Among 11 crystals that contain nickel, we seek one with a volume per atom of 16.7 Å³ within 0.2 Å³. The volume per atom is calculated for one candidate at a time with SG4 in VASP.

The mean atomic mass of each candidate, already known, is listed below.

| candidate | structure | mean atomic mass (u) |
|---|---|---|
| Ca2Ni2O5 | P4/mmm | 31 |
| In2Ni3Ag | P6/mmm | 86 |
| Al3Ni | Pmmm | 35 |
| In2Ni2Au | P3m1 | 109 |
| Al2Ni | I4_1/amd | 38 |
| Al3NiCuPt | Amm2 | 66 |
| Al3CoNiCu | Amm2 | 44 |
| Nb3Ni4 | I4/mmm | 73 |
| Ti3Ni2Mo | P4/mmm | 59 |
| Al3NiCuRu | Amm2 | 51 |
| In2Ni3Sn | P6/mmm | 87 |

As earlier results for crystals that contain nickel show, candidates whose mean atomic mass is higher usually have a volume per atom that is larger as well. The search is steered by this trend.

We begin with Al3NiCuPt, for which the volume per atom comes out as 13.3 Å³. This result is too low, so a crystal with a higher mean atomic mass is chosen next: In2Ni2Au, with a mean atomic mass of 109 u. It gives 16.6 Å³. Accordingly, this is the crystal in question, and the search ends here.